The aim here is to find the biaxial strain in the (0001) plane for which CaMg14Nb (P-6m2) has a mean nearest-neighbour distance of 3.067 Å, to within 0.001 Å. Calculations were carried out with VASP 6.6.1 at the PBEsol level. Runs are available at -1.6, -0.8, 0, +0.8 and +1.6 % and at no other settings.

The first run, at 0 %, gives 3.059 Å. The current value is too low. As stretching a crystal usually moves its atoms apart, the appropriate next setting is +0.8 %, and this yields 3.064 Å.

A linear estimate based on the last two points places the target near +1.28 %. We therefore ran at +1.6 %, the closest setting available, and obtained 3.067 Å. With the target of 3.067 Å now matched within the tolerance, the search ends after three runs.